The search covers 12 crystals that contain oxygen, and ends when a candidate with an effective electron mass of 0.7 mₑ, within 0.1 mₑ, is found. Each PBE calculation is done in the unnamed plane-wave code. The minimum direct gap of each candidate, known from earlier calculations, is listed below.

```
candidate          minimum direct gap (eV)
LiNbSbHO6 (R3)                       2.934
BaTiO3 (P6_3/mmc)                    1.833
Zn2In2CdO6 (R3m)                     0.435
ZnCdGeO4 (Pmma)                      0.714
GaInO3 (R-3)                         1.677
NaHO (Cmcm)                          2.830
CdSnO3 (R-3)                         1.091
Mg2SiGeO6 (R3)                       4.555
Mg3CdO4 (Pm)                         1.760
SiO2 (Imma)                          5.386
SiGeSnO6 (P1)                        2.978
Ca3Zn2O5 (R-3m)                      2.760
```

For crystals that contain oxygen, previous results suggest that the effective electron mass is mostly larger when the minimum direct gap is larger, and the candidates are chosen with this in mind.

The first candidate is Mg2SiGeO6, with an effective electron mass of 0.4 mₑ. Too low, so SiO2 is chosen next for its larger minimum direct gap of 5.386 eV. Its result is 0.6 mₑ. This is the crystal being sought, so the search ends here.